# The band gap of AlBN2 (R3m) as a function of biaxial strain in the (0001) plane

Calculations with PBEsol in FLEUR serve to find the biaxial strain in the (0001) plane that brings the band gap of AlBN2 (R3m) to 3.01 eV, to within 0.01 eV. Before these calculations, the geometries were relaxed with PBE. Calculations are available only at -1, -0.5, 0, +0.5 and +1 %, so the answer must be chosen from these settings.

At 0 %, the starting point, the result is 3.04 eV. The value is above the target. As a single point gives no direction, the next run is at +0.5 %, which yields 3.07 eV.

A straight line through the last two runs reaches the target near -0.50 %. The nearest available setting, -0.5 %, gives 3.01 eV. With this result inside the tolerance, the search stops.

A complete list of the runs, in the order they were made, appears in the table below.

```
strain (%)  band gap (eV)
0                    3.04
0.5                  3.07
-0.5                 3.01
```